We look for the pressure at which Ba2CaTeO6 (Fm-3m) has a minimum direct gap of 3.462 eV. A result within 0.040 eV of this counts as a match. All runs use PBEsol in VASP. It helps to know from the start that runs are possible only at 0, 3, 6 and 12 GPa and at no setting in between.

To start, we run the calculation at 0 GPa. It gives 3.265 eV. A value that is too low at an extreme setting narrows the search a good deal: only the settings on one side are left. Following this, we move on to 3 GPa. The calculation gives 3.467 eV. We have reached 3.462 eV within the tolerance, and the search ends here.